## CsCl (CsCl type): the pressure required for a given Debye temperature

What pressure brings the Debye temperature of CsCl (CsCl type) to 208.8 K, within 3.0 K? This was settled by calculations with PBEsol, using Quantum ESPRESSO. Only 0, 1.5, 3, 4.5 and 6 GPa are available as settings for these runs.

The first run, at 0 GPa, gave 165.6 K.

Since the first run already used an extreme setting and its value came out too low, the search could only continue in one direction. The next run was made at 3 GPa, which gave 207.7 K. This agrees with the target of 208.8 K within the tolerance. In total, two runs were made.